Matching a target mean nearest-neighbour distance within crystals of space group Amm2 that contain nitrogen

The question is which of 12 crystals of space group Amm2 that contain nitrogen reaches a mean nearest-neighbour distance of 2.0535 Å within 0.0400 Å. Each candidate gets its own r2SCAN calculation in VASP 6.6.1. I already have the mean atomic mass for all candidates, as follows.

```
candidate,mean atomic mass (u)
ZrHf3N2,109.12
TaVN2,64.98
ZrTi2WN2,66.47
Ti3Ta2VN6,53.37
Al3B3SbN5,25.43
NbV2CN2,39.14
Al4As3N,43.34
Ba4Bi2PN,126.53
Ru3CN2,57.21
B4AsP2N,24.26
ZrNb2N3,53.18
Sr4Bi2PN,101.68
```

I rely on a trend seen in earlier results for crystals of space group Amm2 that contain nitrogen: those with a higher mean atomic mass mostly have a larger mean nearest-neighbour distance. The first run, on ZrHf3N2, gives 2.2288 Å. The result is too high. Next is Sr4Bi2PN, whose mean atomic mass is lower at 101.68 u, and it gives 2.8811 Å. Sr4Bi2PN did not behave as the rule of thumb predicts and moved the value away from the target. I conclude that the mean atomic mass is not everything and continue. To bring the value down I go to a lower mean atomic mass: NbV2CN2 at 39.14 u gives 2.0365 Å. This is the crystal I was looking for.